# Control of the shortest interatomic distance of CdSe (wurtzite) through the isotropic strain

This section finds the isotropic strain that gives CdSe (wurtzite) a shortest interatomic distance of 2.658 Å, within 0.008 Å. All runs used r2SCAN as implemented in the unnamed code. Only -2.38, 0, +3.74 and +3.81 % are available as settings for the runs.

At +3.81 %, the result is 2.755 Å.
It is known that stretching the lattice lengthens the bonds. The result so far was too high, so the next setting was 0 %. This gave 2.655 Å.
This is within the tolerance, and the search ends.